At what biaxial strain in the (100) plane does the in-plane stress of TiTa4WC6 (C2/m) come to 4.51 GPa, within 1.00 GPa? This is answered by calculations with PET-MAD-S 1.6, carried out in UPET 0.3.1. The settings covered by the runs are -2.4, -1.2, +1.2 and +2.4 %. No other settings can be checked with this data.

A first run is made at -2.4 %. It gives -10.88 GPa. We know that more stretching needs more tensile stress. With the value so far too low, the next run is placed at -1.2 %. It gives -5.10 GPa. From a straight line through the last two points, the target lies at about +0.8 %. The run at +1.2 %, which is closest to that, gives 4.81 GPa. This is within the tolerance, and the search ends after three runs.